The strain along [11-20] under uniaxial stress at which the volume per atom of Al2Ga4As3P3 (P3m1) attains 21.62 Å³, to within 0.01 Å³, is to be determined. For this purpose, calculations are carried out with r2SCAN using VASP. The settings open to calculation are restricted to -1, -0.5, 0, +0.5 and +1 %.

The first run, at 0 %, gives 21.54 Å³. Because the current result is too low and stretching a crystal usually gives it more volume, the search proceeds to +0.5 %. The value found there is 21.60 Å³. The last step went in the right direction but not far enough, so the next run is made at +1 %. It gives 21.66 Å³. No setting meets the tolerance. The settings +0.5 % and +1 % are neighbours, and their results enclose the target of 21.62 Å³ without either coming close enough. Of the two, +0.5 % comes closest, giving 21.60 Å³. Interpolating linearly between them, the target would be reached at about +0.67 %.